Memo: pressure needed to reach a target lattice parameter a for CuAg2Sn (P3m1)

This memo reports a search for the pressure at which CuAg2Sn (P3m1) has a lattice parameter a of 2.9317 Å, to within 0.0080 Å. All runs use PBEsol in VASP 6.6.1. Only the following settings can be checked: 0, 5, 10 and 20 GPa.

First, at 0 GPa: 3.0313 Å. Current result: too high. It is known that pressure usually shortens the lattice parameters. That points to 10 GPa, which gives 2.9351 Å. This lies within tolerance of the target of 2.9317 Å, and the search ends after two runs.